This section looks among 9 crystals of space group P-43m for one whose longitudinal speed of sound lies within 0.20 km/s of 8.74 km/s. Each candidate was calculated in turn with PBE in VASP 6.6.1.

The table below lists the volume per atom of each candidate, taken from earlier calculations.

| candidate | volume per atom (Å³) |
|---|---|
| GaAl3N4 | 10.9 |
| Si3C5 | 9.3 |
| Ga3AlAs4 | 23.7 |
| In4Sb3As | 34.7 |
| AlB3P4 | 13.9 |
| NaSrIn3P4 | 28.4 |
| Zr4Co4Sb3As | 18.3 |
| Ga3BP4 | 18.3 |
| Mg4TiN4 | 12.6 |

In earlier results for crystals of space group P-43m, those with a larger volume per atom mostly had a lower longitudinal speed of sound. I relied on this when choosing the next candidate.

1. I began with Zr4Co4Sb3As, which gave 5.55 km/s.
2. With the result too low, a smaller volume per atom was called for, and GaAl3N4 (10.9 Å³) came next, giving 9.33 km/s.
3. I estimated the required volume per atom at about 12.1 Å³ with a straight line through the last two points. Mg4TiN4, at 12.6 Å³, was the closest match left and gave 8.86 km/s.

With this result inside the tolerance, this crystal is the one sought, found after three runs.